The biaxial strain in the (001) plane is to be found at which ZnS (zinc blende) has a minimum direct gap of 1.912 eV, within 0.010 eV. Calculations are done with PBE in Quantum ESPRESSO. Calculations are possible at -1.5, 0, +1.5 and +3 % and at no other setting.

The first run is made at 0 %. Result: 2.031 eV.

This lies above the target. For a second point, the run at +3 % gives 1.790 eV.

A linear estimate from the last two runs puts the target near +1.5 %. The closest setting available is +1.5 %, which gives 1.907 eV.

This is within the tolerance of the target, and the search ends.